# Locating a wanted band gap among crystals of space group C2

The task is to find, among 11 crystals of space group C2, a crystal whose band gap lies within 0.1 eV of 3.7 eV. Candidates are calculated one after the other with PBEsol in the unnamed code.

The following table lists the mean nearest-neighbour distance of each candidate, taken from earlier calculations.

| candidate | mean nearest-neighbour distance (Å) |
|---|---|
| Mg2Cd2HgTeSe4 | 2.612 |
| Nb6Si2CO3 | 2.264 |
| Cd6TeS5 | 2.544 |
| In9Pb | 3.150 |
| Ge3SnSe8 | 2.386 |
| Na3LiNb4O12 | 1.977 |
| Na4TiSnO6 | 2.103 |
| Si2SnO6 | 1.660 |
| In3AgAu | 2.818 |
| Hf6Ta2Si2GeC | 2.603 |
| Li2Ga2SeS3 | 2.328 |

Since earlier results for crystals of space group C2 show that those with a larger mean nearest-neighbour distance mostly have a smaller band gap, the mean nearest-neighbour distance of each candidate offered a guide to where its band gap would lie. The search starts with Li2Ga2SeS3, which gives a band gap of 2.7 eV. This is below the target, and Na3LiNb4O12 is chosen next for its smaller mean nearest-neighbour distance of 1.977 Å. It yields 3.8 eV. With this, the search has found the crystal it was looking for after two runs.